**Finding a crystal with a given effective electron mass among crystals that contain tellurium**

Question: which of 12 crystals that contain tellurium has an effective electron mass of 0.12 mₑ, within 0.02 mₑ? The effective electron mass is calculated for one candidate at a time with PBE in CP2K 2026.2.

Known minimum direct gap per candidate, taken from previous calculations:

```
candidate,structure,minimum direct gap (eV)
OsTeSe,Pmn2_1,0.903
SnPb4Te5,I4/mmm,0.564
Sn2TeS,Pm,0.657
Li3TaTe4O12,P1,3.147
Mg6TeSe5,P3m1,1.385
TiTeO4,Cmmm,1.011
Ba2TeO,R-3m,1.554
Cd4Te3Se,P3m1,0.299
Cd8Te3Se2S3,Pm,0.340
Mg2CdHgTe4,Cm,0.929
ZrTeO4,Cmmm,1.755
Bi2Sb2Te5Se,Pm,0.388
```

The choice of candidate relies on earlier results for crystals that contain tellurium, in which a larger minimum direct gap mostly came with a larger effective electron mass.

Starting with Cd8Te3Se2S3, the effective electron mass comes out as 0.05 mₑ.

Since the value is below the target, Bi2Sb2Te5Se follows, with its larger minimum direct gap of 0.388 eV. It gives 0.12 mₑ.

The target was 0.12 mₑ, and this crystal meets it. Search stopped after two runs.